**Rh (fcc): setting the density of states near the Fermi level by share of Rh replaced by Ag**

Calculations with PBEsol, run in FLEUR, are used to find the share of Rh replaced by Ag at which Rh (fcc) has a density of states near the Fermi level of 0.73 states/eV per atom to within 0.05 states/eV per atom. Only the following settings can be calculated: 0, 50, 75 and 100 %.

At 100 %, the first result is 0.28 states/eV per atom.

Too low at the first, end-of-range setting. That leaves settings on one side only. The next, 75 %, gives 0.74 states/eV per atom.

The result is close enough to the target, and no further runs are needed.

For exactly 0.73 states/eV per atom, interpolation between the runs gives a setting of about 75.5 %.